Using VASP 6.6.1 with PBEsol, we search for the pressure at which the density of GaCuSe2 (I-42d) equals 5.89 g/cm³ to within 0.02 g/cm³. The settings open to us are limited to 0, 2, 4 and 6 GPa, so only these can be considered.

Our starting point is 6 GPa. There the result is 6.03 g/cm³.

The result is too high. Physics helps with the next choice here: pressure raises the density. Following this, we move to 2 GPa, which gives 5.77 g/cm³.

By a linear estimate through the last two runs, the target lies near 3.8 GPa. The run at 4 GPa, the nearest available setting, gives 5.90 g/cm³.

That lies close enough to the target of 5.89 g/cm³, and the search is complete after three runs.